Finding the pressure that gives BaSe (rock salt) the wanted lattice parameter a

For BaSe (rock salt), I'm looking for the pressure that gives a lattice parameter a of 6.45 Å ± 0.01 Å, using PBEsol in VASP 6.6.1. The settings we could run are 0, 1, 2 and 4 GPa. Nothing in between was computed.

Run 1 at 0 GPa comes out at 6.55 Å.

The value so far is too high. Since pressure usually shortens the lattice parameters, the next run goes to 2 GPa, which gives 6.45 Å.

That meets the target of 6.45 Å within the tolerance. The search is finished.